Which biaxial strain in the (001) plane gives Sr2HfSnO6 (I4/m) a minimum direct gap of 4.440 eV? The tolerance is 0.040 eV. Runs with PBE in CP2K settle this. These calculations start from structures relaxed with PBEsol. Each run must use one of the settings -3, -1.5, 0, +1.5 and +3 %.

At 0 % the result is 4.229 eV. The value is too low. One run gives no direction. The second run, at +1.5 %, yields 3.998 eV. By a linear estimate, the target lies near −1.4 %. The next run uses −1.5 %, which is nearest. It gives 4.454 eV. The result matches the target of 4.440 eV within the tolerance. The search stops after three runs.

The following table records each run described above, from first to last.

```
strain (%)  minimum direct gap (eV)
0                             4.229
1.5                           3.998
−1.5                          4.454
```